**A target substitution energy among cadmium-doped crystals that contain phosphorus**

Among 11 cadmium-doped crystals that contain phosphorus, which one has a substitution energy of 1.86 eV? The tolerance is 0.06 eV. Candidates are calculated one after another with PET-MAD-S 1.6 in UPET.

For each candidate, the change in volume per atom is already available from earlier calculations. These values are collected in the following table.

| candidate | crystal structure | defect | change in volume (%) |
|---|---|---|---|
| InPt5P | P4/mmm | Cd-doped, cell of 28 atoms | 0.0 |
| AlP | zinc blende | Cd-doped, cell of 32 atoms | 1.5 |
| Ga2In2AsP3 | R3m | Cd-doped, cell of 32 atoms | -0.2 |
| LiNi2P2 | I4/mmm | Cd-doped, cell of 25 atoms | 1.9 |
| AlInP2 | I-42d | Cd-doped, cell of 32 atoms | 0.0 |
| Al4AsP3 | Amm2 | Cd-doped, −1.2% biaxial strain in the (001) plane, cell of 32 atoms | 1.0 |
| Al5GaPN5 | P3m1 | Cd-doped, cell of 36 atoms | 2.8 |
| Al4GaP5 | R3m | Cd-doped, cell of 30 atoms | 1.6 |
| AlIn3As3P | P3m1 | Cd-doped, cell of 32 atoms | -0.1 |
| ZnSnAsP | Pmm2 | Cd-doped, cell of 32 atoms | 1.4 |
| AlInSbP | P3m1 | Cd-doped, cell of 36 atoms | -0.7 |

Earlier results indicate a rule for cadmium-doped crystals that contain phosphorus. Those with a larger change in volume per atom mostly show a higher substitution energy. The search relies on this rule. We start with Cd-doped AlInSbP. The calculation gives 0.18 eV. The target is higher than this result. A candidate with a larger change in volume per atom is therefore chosen. Cd-doped Al4AsP3, at 1.0 %, gives 1.56 eV. A straight line through the last two results puts the target at a change in volume per atom of about 1.4 %. Of the crystals left, Cd-doped ZnSnAsP comes nearest with 1.4 %, and it gives 0.43 eV. Cd-doped ZnSnAsP does not follow the rule of thumb. Its result lies further from the target, so other factors besides change in volume per atom matter. Since the result is below the target, we turn to a crystal with a larger change in volume per atom, namely Cd-doped Al5GaPN5 (2.8 %). It gives 4.03 eV. The target is estimated at a change in volume per atom of about 2.0 % by a straight line through the last two points, and Cd-doped LiNi2P2, with 1.9 %, is the closest remaining choice. It gives 1.87 eV. This crystal fulfils the target of 1.86 eV. The search is complete.